In this example, the question is which of 9 crystals of three elements has an elastic constant C12 of 94.4 GPa, within 5.0 GPa. We calculate the elastic constant C12 for one candidate at a time, using optB88-vdW in CP2K. Since the volume per atom of each candidate was calculated earlier, we can list it right away:

```
candidate  structure  volume per atom (Å³)
HfTaC2        P4/mmm                11.752
Sc2AgAu      Heusler                19.652
WTeS          P6_3mc                22.187
Cd4Te3S        Pm-3m                27.375
Hf2CN4         P-3m1                12.266
LaAgO2          R-3m                19.881
Cs2PtI6        Fm-3m                42.200
HfTiC2        P4/mmm                11.456
Hf3Te5Se          R3                30.931
```

What do earlier results for crystals of three elements tell us? Mostly, a larger volume per atom goes together with a lower elastic constant C12, and we will let this guide the choice. To start, we calculate LaAgO2 and obtain 58.2 GPa. This is too low, so a crystal with a smaller volume per atom is taken next: Hf2CN4, with 12.266 Å³. It gives 153.9 GPa. Using a straight line through the two latest results, the estimate is a volume per atom of about 17.001 Å³. Of the candidates left, Sc2AgAu (19.652 Å³) is closest, and its result is 84.0 GPa. After three runs, it is time to take stock. The rule behind the search, together with the results we have, places the wanted volume per atom between 12.266 Å³ and 19.652 Å³. No candidate that is still untried lies in that range. Of everything computed, Sc2AgAu came nearest, at 84.0 GPa.